Strain along [100] under uniaxial stress and the volume per atom of GeO2 (rutile): locating a target value

The task is to find the strain along [100] under uniaxial stress at which GeO2 (rutile) has a volume per atom of 9.316 Å³. A deviation of 0.009 Å³ is allowed. Each run is a calculation with rigid-ion Morse, done in LAMMPS 22 Jul 2025. The allowed settings are -2, -1, 0, +1 and +2 %. We cannot run a calculation at any other setting.

We start at 0 %. The result is 9.404 Å³. We have a value that is too high. It is known that stretching a crystal usually gives it more volume. This points to -1 % as the next setting. That run gives 9.361 Å³. Fit a straight line to the last two points. The target falls at about -2.0 %. So the next run is at -2 %. It gives 9.320 Å³. This value is close enough to the target of 9.316 Å³. The search stops here.